Matching a target minimum optical phonon frequency among crystals that contain aluminium

This brief searches 10 crystals that contain aluminium for one whose minimum optical phonon frequency is 122 cm⁻¹, to within 4 cm⁻¹. Each candidate is calculated in turn with PBEsol, using the unnamed plane-wave code.

For every candidate, the mean atomic mass is known in advance and given below.

\begin{tabular}{lr}
\hline
candidate & mean atomic mass (u) \\
\hline
Sc2AlIn2N5 (R-3m) & 41.66 \\
Al2In3As5 (R3m) & 77.30 \\
AlIn2As2P (Cm) & 72.91 \\
AlCu8 (I4/mmm) & 59.48 \\
Al2GaInSb4 (P3m1) & 90.69 \\
Al7Si (P4/mmm) & 27.12 \\
Al2In4P3N3 (Cm) & 54.02 \\
AlIn6Sb4P3 (R3m) & 92.56 \\
ZrAlWC (P6\_3mc) & 78.51 \\
AlInSbN (R3m) & 69.39 \\
\hline
\end{tabular}

Among crystals that contain aluminium, a higher mean atomic mass mostly goes with a lower minimum optical phonon frequency, according to earlier results. The search uses this to choose the next candidate.

1. The search begins with Al2In3As5. Its minimum optical phonon frequency is 33 cm⁻¹.
2. The value falls short of the target, so the next choice is Al7Si, whose mean atomic mass is lower at 27.12 u. Its result is 135 cm⁻¹.
3. Since the value is too high, we turn to Sc2AlIn2N5, with a higher mean atomic mass of 41.66 u. The result is 94 cm⁻¹.

The search ends here without a match. From the results so far and the rule that guided the search, the wanted crystal should have a mean atomic mass between 27.12 u and 41.66 u, but none of the untried candidates falls in that range. The closest result came from Al7Si, at 135 cm⁻¹.